For Na2S (antifluorite), the question is which isotropic strain gives a volume per atom of 20.83 Å³ within 0.10 Å³. Each run is a PBEsol calculation in the unnamed code. The answer is limited to the computed settings, which are -3, -2.5, -2, -1.5, -1, -0.5, 0, +0.5, +1, +1.5 and +3 %.

The search begins at 0 % with a result of 22.90 Å³. The value so far is too high. Since a stretched lattice has more volume per atom, the next run uses -1 %, which gives 22.22 Å³. A straight line through the last two runs reaches the target at about -3.04 %. The nearest available setting, -3 %, gives 20.90 Å³. The result meets the target of 20.83 Å³ within the tolerance. The search is complete.